Sought: the pressure that brings the minimum direct gap of Ca3WO6 (R-3) to 3.420 eV, within 0.008 eV. Each run uses AM05 in ABINIT. Before these calculations, all structures had been relaxed with PBEsol. The available settings are 0, 4, 8 and 16 GPa. No other setting can be run.

The first run, at 8 GPa, gives 3.469 eV.

That is too high, and one run does not show which way to go, so a second run follows at 0 GPa. It gives 3.374 eV.

Drawing a straight line through the last two results puts the target near 3.9 GPa. The run at 4 GPa, the nearest setting, gives 3.425 eV.

This is within the tolerance. The search is complete after three runs.

Each run mentioned above appears in the table below, listed in the order it was made.

```json
[
  {"pressure (GPa)": 8, "minimum direct gap (eV)": 3.469},
  {"pressure (GPa)": 0, "minimum direct gap (eV)": 3.374},
  {"pressure (GPa)": 4, "minimum direct gap (eV)": 3.425}
]
```